### Finding the biaxial strain in the (100) plane that gives Al2NiPt (Pmn2_1) the mean nearest-neighbour distance I want

The aim is to locate the biaxial strain in the (100) plane for which the mean nearest-neighbour distance of Al2NiPt (Pmn2_1) comes to 2.443 Å within 0.002 Å, using PBEsol in VASP 6.6.1. The choice is restricted to -3, -2, -1 and 0 %, since those are the only settings at which runs can be made.

At 0 %, the first result is 2.492 Å. Because stretching a crystal usually moves its atoms apart, a result that is too high points toward −2 %. Running that setting gives 2.461 Å. Drawing a straight line through the two most recent points puts the target near −3.2 %, so the next run is at −3 %, the closest setting available, and it yields 2.444 Å. That is within the tolerance of the target, so the search stops here.